I search 8 crystals with the rock-salt structure for a band gap of 6.100 eV ± 0.200 eV, calculating one candidate after another with PBEsol in ABINIT. Earlier calculations give the formation energy of each candidate:

```
candidate  formation energy (eV/atom)
LiI                            -1.392
CaS                            -2.229
GaN                            -0.196
SnAs                           -0.103
NaF                            -2.739
LaP                            -1.560
SnSb                           -0.037
SnP                            -0.081
```

Within crystals with the rock-salt structure, earlier results link a higher formation energy to a smaller band gap in most cases. I let this steer the search.

The first candidate is GaN, and its band gap comes out as 0.543 eV. Below the target, so the next candidate should have a lower formation energy. NaF, at -2.739 eV/atom, gives 6.221 eV. This crystal meets the target, which ends the search after two runs.